A minimum direct gap of 2.630 eV, within 0.100 eV, is the target of this search among 9 crystals of space group P2_1/c. For each candidate, the minimum direct gap is obtained from a separate PBEsol calculation in the unnamed plane-wave code. The following table lists the mean nearest-neighbour distance of every candidate, as known from earlier calculations.

\begin{tabular}{lr}
\hline
candidate & mean nearest-neighbour distance (Å) \\
\hline
ZrSe2 & 2.65 \\
La2ScGaO6 & 2.08 \\
OsAsS & 2.34 \\
BeAgN & 1.83 \\
IrSnSe & 2.51 \\
FeAsSe & 2.31 \\
TiO2 & 1.91 \\
La2YScO6 & 2.17 \\
La2ScAlO6 & 2.03 \\
\hline
\end{tabular}

Candidates are selected using a trend found in earlier results for crystals of space group P2_1/c: those with a larger mean nearest-neighbour distance mostly have a smaller minimum direct gap. A first calculation is made for FeAsSe, yielding 0.653 eV. This result is below the target, so a crystal with a smaller mean nearest-neighbour distance is taken next: La2ScAlO6, whose mean nearest-neighbour distance is 2.03 Å. It gives 4.294 eV. A linear estimate from the last two results places the target near a mean nearest-neighbour distance of 2.16 Å. The closest remaining candidate is La2YScO6, at 2.17 Å, which yields 4.206 eV. The search was concluded without a match after three runs. Based on the results obtained and the rule used to guide the search, the sought crystal is expected to have a mean nearest-neighbour distance between 2.17 Å and 2.31 Å, but none of the untried candidates falls within this range. The closest result was obtained for La2YScO6, with 4.206 eV.